At which biaxial strain in the (001) plane does the density of Ga3InAsP3 (Cm) come to 4.51 g/cm³, within 0.01 g/cm³? We answer this with PET-OMat-S calculations in UPET. Only the following settings can be computed: -3, -2, -1 and 0 %.

At -3 %, the first run yields 4.64 g/cm³. The value so far is too high. We know that stretching a crystal usually lowers its density. The next setting is therefore -1 %. It gives 4.52 g/cm³. This matches the target of 4.51 g/cm³ within the tolerance. The search ends after two runs.